## Finding the pressure that gives AuSb2 (Pa-3) the wanted elastic constant C12

Which pressure gives AuSb2 (Pa-3) an elastic constant C12 of 71 GPa, within 2 GPa? Calculations with PET-OMAD-S in UPET 0.3.1 settle this. We pick the answer from 0, 2, 4 and 8 GPa, because those are the only settings we can run.

Our first run uses 8 GPa and returns 100 GPa. Our first run sits at an extreme setting, and its value comes out too high. Only settings on one side remain, so we try 2 GPa next, which gives 72 GPa. This lies within the tolerance, so the search stops here after two runs.